### Screening crystals of space group I-4 for a target lattice parameter a

To find a lattice parameter a of 6.30 Å within 0.04 Å among 10 crystals of space group I-4, we calculated the candidates one at a time with MS2 in GPAW. The candidates and their known values of mean atomic mass are listed below.

```
candidate   mean atomic mass (u)
Al2CdTe4                      97
Al4SeC2S                      30
AlGaAg2Se4                    79
CdSO4                         35
AlGaAg2S4                     55
AlGaAg2Te4                   103
BAsO4                         25
In4SeC2S                      74
AlGaCdTe4                    103
Ga4SeC2S                      52
```

Among crystals of space group I-4, a higher mean atomic mass has mostly gone with a larger lattice parameter a in earlier results, and the search uses that as a guide. We start with AlGaAg2S4, which gives 5.75 Å. The result is below the target, so the next candidate should have a higher mean atomic mass. AlGaAg2Se4, with 79 u, comes out at 5.98 Å. That is too low, so next comes a crystal with a higher mean atomic mass: AlGaAg2Te4, at 103 u. It gives 6.28 Å. This crystal is the one we were after, and the search ends.